At which share of C replaced by Si does the lattice parameter a of C (diamond) come to 3.533 Å, within 0.090 Å? This is answered with calculations in CP2K 2026.2, using LDA. Runs can be carried out at 0, 62.5, 87.5 and 100 % and at no other settings.

The first setting tried is 62.5 %. The calculation gives 4.597 Å.

The first value lies above the target. One run cannot tell which way to move. A second run at 0 % gives 3.534 Å. This is within the tolerance of the target. The search stops here.